Tuning the density of states near the Fermi level of Co2Ir (Immm) by biaxial strain in the (010) plane

This search aimed to find the biaxial strain in the (010) plane that brings the density of states near the Fermi level of Co2Ir (Immm) to 1.459 states/eV per atom, within 0.006 states/eV per atom. All runs used PBE in VASP. Runs were only possible at 0, +1.5, +3 and +4.5 %.

A first run was made at 0 % and gave 1.442 states/eV per atom. After the first run at the end of the range gave too low a value, the only settings left were on one side of it. We ran +3 % next. The result was 1.508 states/eV per atom. The target lay between the results at 0 % and +3 %, so the next run was at +1.5 %, between the two. It gave 1.470 states/eV per atom. Results for 0 % and +1.5 %, two neighbouring settings, enclosed the target of 1.459 states/eV per atom. Both lay outside the tolerance, so the search stopped without a match. Of the two, +1.5 % was closer with 1.470 states/eV per atom, and a linear estimate put the target at about +0.9 %.